# How to screen crystals that contain aluminium for a target formation energy

Using LDA in VASP 6.6.1, we will calculate the formation energy of 14 crystals that contain aluminium one by one until we find one at -0.7917 eV/atom, allowing a deviation of 0.1000 eV/atom. The table below collects the mean nearest-neighbour distance for all candidates, known from earlier calculations.

```
candidate     structure  mean nearest-neighbour distance (Å)
ZrAl3        Cu3Au type                               2.8599
ZnAlGaS4            I-4                               2.2627
LaMgAlO4           I4mm                               1.8762
Sc8Al4Cu3Ag       Pm-3m                               2.8216
Al2PN             P-6m2                               2.0991
ScAlInN3           P3m1                               2.1547
Al4Se3S            P3m1                               2.4026
Al4Ni3Cu           Cmmm                               2.4653
GaAlAs2             R3m                               2.4352
YScAl2N4          I-4m2                               2.0240
Al3AsP2            Imm2                               2.3693
AlCo2W           P4/mmm                               2.4563
LaScAlInO6           R3                               1.9872
Al2Cu3Ag3          Pmm2                               2.6086
```

Here a trend helps: among crystals that contain aluminium, a larger mean nearest-neighbour distance mostly goes with a higher formation energy, according to earlier results. This guides which candidate to try next. We begin with Sc8Al4Cu3Ag. Its calculated formation energy is -0.3474 eV/atom. That is too high, so next is a crystal with a smaller mean nearest-neighbour distance: Al2Cu3Ag3, at 2.6086 Å. It gives -0.0925 eV/atom. The result for Al2Cu3Ag3 moved away from the target, against the rule of thumb. So mean nearest-neighbour distance is not all that counts, and the search continues. Because the result is too high, we choose Al4Se3S, whose mean nearest-neighbour distance of 2.4026 Å is smaller. Its result is -0.7429 eV/atom. Here we have found the crystal we wanted, after three runs.